The task in this entry is to find the strain along [010] under uniaxial stress at which the volume per atom of CeSi (Pnma) comes to 23.02 Å³, with a tolerance of 0.01 Å³. I use SevenNet-l3i5 in SevenNet 0.13.0. The available settings are limited to -1.6, -0.8, 0, +0.8 and +1.6 %. No other settings can be run.

The first run, at 0 %, gives 23.16 Å³. The value so far is too high. Since stretching a crystal usually gives it more volume, I move to −1.6 %, which gives 23.02 Å³. With this value inside the tolerance, the search is complete after two runs.